Finding a wanted elastic constant C12 within crystals of space group P4/mmm that contain iridium

The target was an elastic constant C12 of 179.4 GPa, within 6.0 GPa, among 11 crystals of space group P4/mmm that contain iridium. Calculations used SevenNet-l3i5 in SevenNet, one candidate at a time. The table below records the formation energy of each candidate, taken from earlier calculations.

| candidate | formation energy (eV/atom) |
|---|---|
| Sc2V2CuIr | -0.169 |
| FeNiIr2 | -0.007 |
| Ti2MnIr | -0.671 |
| NbRhIr2 | -0.552 |
| Al4CoRhIr2 | -0.915 |
| Al2CoIr | -0.817 |
| Ga2Ir | -0.382 |
| TaCo2Ir | -0.384 |
| Cu7Ir | 0.099 |
| CuIr | 0.282 |
| TaCuIr2 | -0.437 |

Earlier results for crystals of space group P4/mmm that contain iridium showed that those with a higher formation energy mostly had a lower elastic constant C12. This trend guided the choice of candidates.

For Ga2Ir, the first candidate, the result was 65.1 GPa.

The result lay below the target. The next candidate, Al4CoRhIr2, had a lower formation energy (-0.915 eV/atom) and gave 177.8 GPa.

This was the crystal sought, and the search for 179.4 GPa ended after two runs.